### Finding a crystal with a given minimum direct gap among crystals that contain zinc

Among 10 crystals that contain zinc, one with a minimum direct gap of 2.8 eV, within 0.1 eV, was to be found. Candidates were calculated one at a time with HSE06 in VASP. Structural relaxation had been carried out beforehand with PBE. The following table lists the mean atomic mass of each candidate, as already known:

| candidate | mean atomic mass (u) |
|---|---|
| ZnCd3Sn2Se5S (P3m1) | 88.91 |
| InGaZnO4 (R3m) | 44.85 |
| ZnHgTeS (R3m) | 106.41 |
| MgZn3Cd2O6 (P3m1) | 45.10 |
| ZnSnO3 (R32) | 46.42 |
| ZnF2 (fluorite) | 34.46 |
| MgZn2HgO4 (P3m1) | 52.46 |
| ZnS (zinc blende) | 48.72 |
| TiZnBi2O6 (P4mm) | 62.72 |
| Zn2TeSe (P-4m2) | 84.33 |

Earlier results for crystals that contain zinc show that those with a higher mean atomic mass mostly have a smaller minimum direct gap, and this was used to guide the choice of candidates.

1. A value of 1.8 eV was obtained for Zn2TeSe, the first candidate.
2. Too low a result was obtained, and the next candidate, MgZn2HgO4, was picked for its lower mean atomic mass of 52.46 u. Its result is 0.9 eV.
3. The result for MgZn2HgO4 moved away from the target, against the rule of thumb, so the mean atomic mass is not all that counts. The search was continued. To bring the result up, ZnF2 was taken next, as its mean atomic mass of 34.46 u is lower. It gave 6.5 eV.
4. A straight line through the last two results puts the target at a mean atomic mass of about 46.35 u. Of the candidates left, ZnSnO3 comes nearest (46.42 u), and it gave 2.8 eV.

This crystal is therefore the one that was looked for, and the search was ended there.